Reaching a set electron affinity in ZnSe (wurtzite) by varying the thickness of a film with (10-10) faces

The question is which thickness of a film with (10-10) faces gives ZnSe (wurtzite) an electron affinity of 3.59 eV, to within 0.03 eV. I answered it with r2SCAN calculations in VASP. Runs are only available at 3.5, 6.9, 10.4 and 13.8 Å.

I started at 3.5 Å and got 3.16 eV. 6.9 Å comes next, because the first run sat at the limit of the settings and fell short, leaving only one side. It gives 3.58 eV. Close enough to 3.59 eV, so that ends the search after two runs.